**Target minimum direct gap for TiO2 (I4_1/amd), varying the thickness of a film with (001) faces**

Target: a minimum direct gap of 1.77 eV for TiO2 (I4_1/amd), within 0.01 eV, to be reached by adjusting the thickness of a film with (001) faces. Runs use LDA in VASP. Possible settings: 7.1, 9.5, 11.8 and 14.2 Å only.

A first calculation at 11.8 Å yields 1.79 eV. That is too high, and one run does not show which way to go, so a second run is made at 9.5 Å. It gives 1.81 eV. The last change moved away from the target, so 14.2 Å, on the other side, is next and gives 1.77 eV. Close enough to 1.77 eV, and the search stops here.